Goal: the strain along [010] under uniaxial stress at which the volume per atom of HfTi3N2 (Amm2) reaches 13.15 Å³, within 0.01 Å³. Calculations use PET-MAD-S 1.6 in UPET. The available settings are -0.5, 0, +0.5 and +1 %. No others can be run.

Run 1, at -0.5 %: 13.02 Å³. Current value: too low. Since stretching a crystal usually gives it more volume, the search moves toward +0.5 %. The run at +0.5 % gives 13.11 Å³.

Drawing a straight line through the two latest runs points to about +0.94 %. So the next run is at +1 %, which gives 13.15 Å³. The value is within the tolerance. The target was 13.15 Å³. Runs made: three runs.